Matching a wanted refractive index within crystals that contain gallium

Which of 11 crystals that contain gallium has a refractive index of 1.847, within 0.050? The refractive index is calculated with PBEsol in Quantum ESPRESSO, one candidate at a time.

Earlier calculations provide the minimum direct gap for each candidate, as listed in the table.

| candidate | structure | minimum direct gap (eV) |
|---|---|---|
| Al3GaO6 | R3 | 4.9 |
| Al2GaB3N6 | P31m | 4.0 |
| AlGa2InP4 | P-4m2 | 1.4 |
| Al2Ga3InN6 | P31m | 2.1 |
| NbGaF6 | R-3 | 3.2 |
| YGaN2 | R-3m | 1.9 |
| GaBO3 | R-3c | 4.2 |
| AlGaO3 | R3c | 4.0 |
| AlGaAsP | Pmm2 | 1.3 |
| AlGa2N3 | I-4m2 | 2.4 |
| ScAlGa2N4 | P-42m | 2.9 |

Earlier results for crystals that contain gallium show that those with a larger minimum direct gap mostly have a lower refractive index. This guides the choice of candidate.

The search begins with AlGa2InP4, which gives a refractive index of 3.202. The value exceeds the target. A larger minimum direct gap is called for. GaBO3 has 4.2 eV and gives 1.931. This is too high. So a crystal with a larger minimum direct gap is next: Al3GaO6, with a minimum direct gap of 4.9 eV. It gives 1.876. This is the crystal that was sought.